### Screening crystals that contain sulfur for a target band gap

In this exercise we look among 13 crystals that contain sulfur for one with a band gap of 1.376 eV, within 0.050 eV. The band gap is calculated for one candidate at a time with PBEsol0 in PySCF. The structures entering these calculations come from an earlier relaxation with PBE.

The following table shows the known mean atomic mass of all candidates.

| candidate | mean atomic mass (u) |
|---|---|
| SnPb3Te3S (P4/mmm) | 144.40 |
| Ge2SeS (Pmm2) | 64.07 |
| ZnCdSeS (Pm) | 72.21 |
| Pb2SeS (Pmm2) | 131.36 |
| Ge2Sn2Te3S (Cm) | 99.69 |
| Cd2HgS3 (P3m1) | 86.93 |
| Cd2SeS (R3m) | 83.96 |
| ZnCdHg2SeS3 (Pmm2) | 94.27 |
| Hg2SeS (P-4m2) | 128.05 |
| PbS (rock salt) | 119.63 |
| CuAg2TeS3Cl (Cm) | 67.31 |
| Cd4SeS3 (Pmm2) | 78.10 |
| CuAg2TeS3I (Cm) | 78.75 |

Among crystals that contain sulfur, earlier results show that the band gap is mostly smaller when the mean atomic mass is higher, which gives us a sensible order in which to test the candidates. We start with Hg2SeS, whose band gap comes out as 0.000 eV. Since we are below the target, the next candidate should have a lower mean atomic mass. We choose ZnCdSeS, whose mean atomic mass is 72.21 u, and get 2.205 eV. From the last two results, a linear estimate gives a mean atomic mass of roughly 93.20 u. Among the candidates left, ZnCdHg2SeS3 is nearest with 94.27 u. The result is 1.413 eV. This is close enough: ZnCdHg2SeS3 gives 1.413 eV, which meets the target of 1.376 eV. In all, we needed three runs.